This protocol describes a search for the biaxial strain in the (111) plane at which the in-plane stress of NiSe2 (Pa-3) equals -2.88 GPa within 0.50 GPa. All runs use PBEsol in VASP 6.6.1. In this protocol, the allowed settings are fixed to -3, -1.5, +1.5 and +3 %. Intermediate settings cannot be run.

We start at -3 % and obtain -6.10 GPa. Known from physics: more stretching needs more tensile stress. With the current value too low, the search moves to -1.5 % and obtains -2.88 GPa. With this, the target of -2.88 GPa is met within the tolerance, and the search stops.